At which share of Mo replaced by Nb does the lattice parameter c of TaMo (Cmmm) come to 4.4561 Å, within a tolerance of 0.0007 Å? To answer this, a series of PBEsol calculations was run in VASP 6.6.1. Calculations are available only at 0, 6.25, 12.5 and 25 %, so the answer can be given only in terms of these settings.

The first setting tried is 0 %, which gives 4.4425 Å. The opening run used a setting at the limit of the range, and its value turned out to be too low. This left only one side of the range open, so the search moved on to 12.5 %, where the value was 4.4538 Å.

This is closer to the target but still short of it, and the search therefore continues in the same direction at 25 %, which yields 4.4562 Å. This lies within the tolerance of the target, and the search therefore ends here.